To find the strain along [0001] under uniaxial stress at which the uniaxial stress of TiS2 (CdI2 type) is 0.753 GPa, within 0.090 GPa, I ran a series of calculations with r2SCAN+D3(BJ) in VASP. Bear in mind that the calculations can be set up at -2, -1, +1 and +2 % and at no other settings.

My starting point was -2 %, and the result there was -1.030 GPa. Since the value was too low and more stretching needs more tensile stress, the sensible next step was +1 %. It gave 0.415 GPa. On a straight line through the previous two points the target falls at about +1.7 %. Taking the nearest setting, +2 %, gave 0.798 GPa. Since this lies within the tolerance, the search was complete after three runs.